# Screening crystals with the Heusler structure for a chosen value of the elastic constant C12

This section seeks, among 13 crystals with the Heusler structure, one whose elastic constant C12 is 176.5 GPa within 5.0 GPa. Each candidate is calculated in turn with r2SCAN in VASP. Earlier calculations give the mean nearest-neighbour distance of each candidate, as listed below.

| candidate | mean nearest-neighbour distance (Å) |
|---|---|
| MnCo2Si | 2.419 |
| FeRu2Sn | 2.680 |
| LaAlHg2 | 3.166 |
| AlFe2W | 2.520 |
| AlCu2Ru | 2.543 |
| VAlFe2 | 2.450 |
| LaTlHg2 | 3.263 |
| MnAg2Sn | 2.885 |
| TiAlRu2 | 2.623 |
| MnRu2Sn | 2.686 |
| TiCo2Sn | 2.623 |
| ZrAlCu2 | 2.686 |
| ZrFe2Sn | 2.684 |

For crystals with the Heusler structure, earlier results indicate that a larger mean nearest-neighbour distance usually comes with a lower elastic constant C12. The search uses this as a guide.

With MnRu2Sn as the first candidate, the result is 151.7 GPa. With the value too low, TiAlRu2 follows, having a smaller mean nearest-neighbour distance of 2.623 Å. It gives 158.5 GPa. According to a linear estimate from the last two results, the target lies at a mean nearest-neighbour distance of about 2.456 Å. Among those left, VAlFe2 is nearest (2.450 Å) and gives 128.5 GPa. The result for VAlFe2 moved away from the target, against the rule of thumb, so mean nearest-neighbour distance is not all that counts. The search continues. Next comes MnCo2Si, chosen for its smaller mean nearest-neighbour distance of 2.419 Å because the last result was too low, and it yields 178.2 GPa. The tolerance is satisfied, which identifies this crystal as the one the search was looking for.